**Finding the biaxial strain in the (001) plane that sets the minimum direct gap of ZrO2 (P4_2/nmc)**

The question is at which biaxial strain in the (001) plane the minimum direct gap of ZrO2 (P4_2/nmc) reaches 3.84 eV, within 0.03 eV. Calculations with LDA in FLEUR MaX-R8.1 answer it. The structures used here come from an earlier relaxation with PBEsol. Runs are available only at 0, +1, +2 and +3 %.

Starting at +3 %, the calculation gives 3.42 eV.

The starting setting was the most extreme one available. Its value fell short of the target. Settings on the far side do not exist, so the search moved the other way. With +2 %, the value is 3.62 eV.

The last two runs, joined by a straight line, point to about +0.9 %. The next run is at +1 %, the nearest setting. It gives 3.84 eV.

This is within the tolerance of the target, so the search stops.